**Tuning the mean nearest-neighbour distance of AlMo3 (Pm-3n) by biaxial strain in the (001) plane**

To find the biaxial strain in the (001) plane at which AlMo3 (Pm-3n) had a mean nearest-neighbour distance of 2.5549 Å, within 0.0030 Å, a series of r2SCAN calculations was run in VASP 6.6.1. Runs could be performed only at -2.4, -1.2, 0, +1.2 and +2.4 %.

A first run was made at -2.4 % and gave 2.5079 Å. The result up to this point had been too low. As stretching a crystal usually moves its atoms apart, -1.2 % lay on the side that should correct this, and it gave 2.5278 Å. A linear estimate from the last two runs put the target at about +0.4 %, so the next run was made at the nearest available setting, 0 %. It gave 2.5482 Å. The last step had gone the right way but not far enough, so the next run was made further on, at +1.2 %. It gave 2.5551 Å. The result lay within the tolerance of the target, so the search for 2.5549 Å was complete after four runs. By interpolation between the runs, the value of exactly 2.5549 Å would have been obtained at about +1.17 %.